Searching crystals that contain lanthanum for a crystal with the transverse speed of sound I need

The aim is to find, among 12 crystals that contain lanthanum, a crystal whose transverse speed of sound is 1.97 km/s to within 0.10 km/s. Each candidate is calculated in turn with r2SCAN using VASP 6.6.1. The mean atomic mass, known beforehand for all candidates, is given in the table below.

| candidate | mean atomic mass (u) |
|---|---|
| LaNbSi2O8 (I-4m2) | 35 |
| LaGaO3 (cubic perovskite) | 51 |
| LaAlO3 (R-3c) | 43 |
| KLaHf2O6 (P4/mmm) | 63 |
| LaTlTe2 (R-3m) | 150 |
| LaCN2F (Cmcm) | 40 |
| LaIn2Sn (P4/mmm) | 122 |
| LaAs (rock salt) | 107 |
| LaScO3 (cubic perovskite) | 46 |
| LaPd3 (Cu3Au type) | 115 |
| La2PN (P4/mmm) | 81 |
| La3In (Cu3Au type) | 133 |

For crystals that contain lanthanum, earlier results show that the transverse speed of sound is mostly lower where the mean atomic mass is higher, so the search follows that trend. First up is LaTlTe2, with a result of 1.63 km/s. As the result lies below the target, the search continues with La3In, where the mean atomic mass is lower at 133 u, and obtains 1.66 km/s. That is too low, so the next candidate should have a mean atomic mass that is lower: LaIn2Sn, with 122 u. It gives 1.92 km/s. Since this meets the target value 1.97 km/s, the search is finished.